## Finding the strain along [0001] under uniaxial stress that gives WC (WC type) the wanted mean nearest-neighbour distance

At what strain along [0001] under uniaxial stress does WC (WC type) reach a mean nearest-neighbour distance of 2.189 Å, within 0.002 Å? To find out, I run calculations with PBE in VASP 6.6.1. Runs are possible only at the following settings: -2.4, -1.2, 0, +1.2 and +2.4 %.

The first run, at 0 %, gives 2.205 Å. The value so far is too high. Since stretching a crystal usually moves its atoms apart, the next run moves to -1.2 %, which gives 2.197 Å. A linear estimate from the last two points puts the target near -2.4 %. I run at -2.4 %, the closest setting, and get 2.190 Å. This lies within the tolerance of the target, so the search ends here.